### Selection by electron affinity among single layers that contain sulfur

This entry records a search among 16 single layers that contain sulfur for one with an electron affinity of 3.986 eV, to within 0.090 eV. Candidates are calculated one after another using HSE06@PBE in GPAW. Structural relaxation was carried out separately, with PBEsol, before the present calculations.

The band gap of each candidate is known from earlier calculations and is listed below.

```
candidate    band gap (eV)
MgAl2S4              3.182
CaAl2S4              2.861
Bi6Sb2Se11S          1.233
HgPSe2S              2.322
Sn3Se4S2             1.691
Zr2Se3S              1.641
Hf2SeS3              1.648
BiSb3Te4S2           1.145
ZrHf2SeS5            1.796
HgBiSe2S             1.324
HfSn3Se2S6           1.383
GeSnS4               1.748
HfMoSnS6             0.458
AlHS2                2.897
BeAl2S4              2.769
Ga3Se2S              3.084
```

Earlier results for single layers that contain sulfur show that those with a larger band gap mostly have a smaller electron affinity. This trend guides the choice of candidates here. First, Zr2Se3S was calculated, giving 5.165 eV. As the value is too high, the search moved to a larger band gap, choosing BeAl2S4 (2.769 eV). The calculation gave 2.994 eV. A linear estimate from the last two results placed the target at a band gap of about 2.254 eV. The nearest candidate left was HgPSe2S (2.322 eV), which gave 3.983 eV. This identifies the crystal in question, and no further candidates were examined.